### A search over the strain along [110] under uniaxial stress for a target density of SrTiO3 (cubic perovskite)

Using the unnamed code at the r2SCAN+rVV10 level, I search for the strain along [110] under uniaxial stress that brings the density of SrTiO3 (cubic perovskite) to 5.15 g/cm³, with a tolerance of 0.01 g/cm³. Only the settings -2, -1, 0, +1 and +2 % could be computed, so the answer has to be chosen from among them.

I begin at +1 %, where I find 5.12 g/cm³. At this point my result was too low. It is known that stretching a crystal usually lowers its density, so the next setting I chose was 0 %, and it yielded 5.15 g/cm³. This is close enough to 5.15 g/cm³ to meet the tolerance, and I stopped there.